Finding the biaxial strain in the (100) plane that gives MgGeP2 (I-42d) a target in-plane stress

This search looks for the biaxial strain in the (100) plane at which MgGeP2 (I-42d) reaches an in-plane stress of 1.96 GPa, within 0.20 GPa. I ran the calculations with HSE06 in the unnamed plane-wave code. I can only run calculations at the following settings: -2, -1, +1 and +2 %.

I began with a run at +1 %, which gave 1.03 GPa.

The last value was too low. Because more stretching needs more tensile stress, I chose +2 % for the next run, and it gave 2.00 GPa. The result lies within the tolerance of the target, so no further runs are needed.